The aim is to locate the thickness of a film with (010) faces for which TiSi2 (Fddd) has a mean nearest-neighbour distance of 2.511 Å, accurate to 0.001 Å, and SevenNet calculations at the SevenNet-0 level serve this purpose. Only the settings 4.1, 6.2, 8.3 and 10.3 Å are accessible to the calculations, which restricts the comparison to these points.

At 8.3 Å, the initial calculation yields 2.536 Å.

Being too high, the value calls for a second run to find the direction, and at 4.1 Å this yields 2.511 Å.

This lies within the tolerance, and the search ended there.